Search for a given mean nearest-neighbour distance among crystals that contain tungsten

The question addressed here is which of 11 crystals that contain tungsten has a mean nearest-neighbour distance of 2.86 Å, within 0.01 Å. The mean nearest-neighbour distance is calculated for one candidate at a time with rev-vdW-DF2 in Quantum ESPRESSO 7.5. The table below gives the mean atomic mass, known in advance, for every candidate.

| candidate | mean atomic mass (u) |
|---|---|
| NbW2MoS8 (Pmm2) | 67.75 |
| Hf2W2Te7Se (P3m1) | 141.40 |
| TaNbWMoSe8 (Pmm2) | 98.78 |
| WBiI (P-6m2) | 173.24 |
| WS2 (P6_3mc) | 82.65 |
| PdWTe4 (P-3m1) | 133.44 |
| Zr2W2Te5Se3 (P3m1) | 118.75 |
| Zr2TiWSe8 (C2/m) | 87.16 |
| WMoSe2S2 (P-6m2) | 83.64 |
| W4PI (P4mm) | 148.87 |
| ReWTe2S2 (P-6m2) | 114.89 |

In crystals that contain tungsten, a higher mean atomic mass has usually been associated with a larger mean nearest-neighbour distance. This observation, limited to crystals that contain tungsten, guides the order in which candidates are examined. The first calculation concerns Zr2W2Te5Se3 and yields a mean nearest-neighbour distance of 2.73 Å. The value lies below the target. The next candidate is therefore W4PI, with a higher mean atomic mass of 148.87 u, and its calculation yields 2.71 Å. Against the expectation from the rule of thumb, W4PI gives a value further from the target. The mean atomic mass is therefore not the sole factor, and the search proceeds. Since the value falls short of the target, the search turns to a crystal with a higher mean atomic mass, namely WBiI (173.24 u). The result is 2.86 Å. The result matches the target of 2.86 Å, so this crystal is the one sought, found after three runs.